Which strain along [11-20] under uniaxial stress gives ZnCdTe2 (P3m1) a band gap of 1.289 eV, within 0.005 eV? Each run is an HSE06@PBE calculation in GPAW. All geometries come from a prior relaxation with PBE. The available settings are -3, -2, -1 and 0 %, and no runs can be made at other values.

Run 1 at 0 % yields 1.350 eV. The first run used a setting at one end of the available range, and its value came out too high. Only settings on one side remain, so the next run uses -1 %. It gives 1.323 eV. Drawing a straight line through the last two results gives about -2.3 %. -2 % is the nearest setting and yields 1.290 eV. That lies close enough to the target of 1.289 eV, and the search stops here after three runs.

Each run from the text above is listed below in the sequence in which it was done.

```
strain (%)  band gap (eV)
0                   1.350
-1                  1.323
-2                  1.290
```